For SiGeC14 (Imm2), I searched for the biaxial strain in the (100) plane that gives a minimum direct gap of 1.980 eV within 0.030 eV, using calculations with PBE in CP2K. I could only run the calculations at -0.75, 0, +0.75 and +1.5 %.

For a starting point I chose 0 %. This gave 1.804 eV. The value was below the target, but with only one run I did not know in which direction to change the setting. I therefore tried +1.5 % next and got 1.464 eV.

I drew a straight line through my last two results, which crosses the target near -0.78 %. The nearest setting available was -0.75 %, giving 1.973 eV. That is close enough to the target of 1.980 eV, and the search ended after three runs.